The aim is to find the biaxial strain in the (0001) plane at which Ta2N (P-31m) has a strain normal to the plane of 0.833 %, within 0.200 %. The strain normal to the plane is calculated with PET-OMat-S in UPET. The available settings are limited to -1.5, -0.75, +0.75 and +1.5 %.

A first calculation at +0.75 % gives −0.778 %. The value so far is too low. Since a crystal that is stretched in a plane usually gets thinner across it, the next setting is −0.75 %, which gives 0.776 %. The target value 0.833 % is reached within the tolerance, which ends the search.